## On the dependence of the minimum direct gap of ZnHgS2 (P6_3mc) on pressure

The question taken up next concerns ZnHgS2 (P6_3mc): which pressure gives it a minimum direct gap of 0.505 eV, to within 0.006 eV? It is settled by calculations with PBE in CP2K 2026.2. Before these calculations, all structures were relaxed with r2SCAN. Calculations are available at 0, 1.5, 3 and 4.5 GPa and at no other settings.

We begin at 0 GPa, where the calculation yields 0.391 eV. Too low a value from the first run, made at the end of the available range, leaves only one direction open. The next run therefore uses 3 GPa and gives 0.470 eV.

A straight line through the last two runs reaches the target at about 4.3 GPa. The nearest available setting is 4.5 GPa, which gives 0.503 eV. With this result inside the tolerance, the search stops here, having taken three runs.